### Finding the pressure that gives HfSn3Se8 (P-4m2) a target lattice parameter c

This section determines the pressure for which HfSn3Se8 (P-4m2) attains a lattice parameter c of 14.65 Å, to within 0.07 Å, using PBE+D3(BJ) calculations in VASP. The calculations are possible at the settings 0, 2, 4 and 8 GPa and at no others.

The initial run is made at 0 GPa and gives 15.55 Å. Pressure usually shortens the lattice parameters, as is known from physics. With the current value too high, this fixes the side on which the next setting lies, and 2 GPa was therefore run. Its result was 15.04 Å.

Drawing a straight line through the last two runs places the target near 3.5 GPa. The closest setting that can be used is 4 GPa, and there the result is 14.69 Å. This is within the tolerance, and the search ends here after three runs.